### Screening crystals that contain sodium for a target band gap

Which of the 9 crystals that contain sodium reaches a band gap of 6.464 eV, within 0.200 eV? We answer this by calculating candidates one at a time with SCAN in GPAW 26.7.0. We did not relax the structures with the same method. They had been relaxed with r2SCAN before these calculations. The following table lists the mean atomic mass of each candidate, known before the search.

```
candidate    structure  mean atomic mass (u)
NaAgAs        P6_3/mmc                  68.6
NaCu4S4          P-3m1                  45.0
Na2SrSiS4        I-42m                  36.2
Na3GaF6          Fm-3m                  25.3
NaCuAs        P6_3/mmc                  53.8
Na2LiTaSe3S         Cm                  62.9
NaLiNb2O6           R3                  31.2
NaLaSn2O6        I-42m                  49.5
Na2SrSiS4        P-42c                  36.2
```

We let earlier results guide the search. For crystals that contain sodium, those with a higher mean atomic mass have mostly shown a smaller band gap. The first candidate is Na2LiTaSe3S, and its band gap comes out as 3.044 eV. That is too low, so the next candidate should have a lower mean atomic mass. We chose Na2SrSiS4 (I-42m), whose mean atomic mass is 36.2 u, and it gives 3.548 eV. The target lies higher, so we went to a crystal with a lower mean atomic mass: Na3GaF6, at 25.3 u, which gives 6.400 eV. The result lies close enough to 6.464 eV, which makes this crystal the one we wanted. The search ended after three runs.